## Searching crystals that contain molybdenum for a wanted density of states near the Fermi level

This entry searches 9 crystals that contain molybdenum for one with a density of states near the Fermi level of 1.15 states/eV per atom, allowing 0.04 states/eV per atom. I calculate candidates in turn with r2SCAN+SOC, using the unnamed code.

The mean nearest-neighbour distance of each candidate is known from earlier calculations and is listed below.

```
candidate        mean nearest-neighbour distance (Å)
Hf2Mo (I4/mmm)                                  2.84
RuMo (P-3m1)                                    2.68
Nb2Mo (I4/mmm)                                  2.78
MoSiC2 (R3m)                                    1.93
V2Mo (I4/mmm)                                   2.62
TiMoSi4 (F222)                                  2.50
Ti2Mo (I4/mmm)                                  2.69
NbMo3CN3 (P3m1)                                 2.18
ZrMo3CN3 (P3m1)                                 2.18
```

For crystals that contain molybdenum, those whose mean nearest-neighbour distance is larger have mostly had a density of states near the Fermi level that is higher as well, according to earlier results. That guides which candidate comes next.

1. Starting with Ti2Mo, the density of states near the Fermi level is 1.53 states/eV per atom.
2. Above target. The next choice is TiMoSi4, with a smaller mean nearest-neighbour distance of 2.50 Å, giving 0.30 states/eV per atom.
3. The last two results, on a straight line, call for a mean nearest-neighbour distance near 2.63 Å. V2Mo comes closest with 2.62 Å and gives 1.17 states/eV per atom.

The target is met by V2Mo, with 1.17 states/eV per atom, after three runs in all.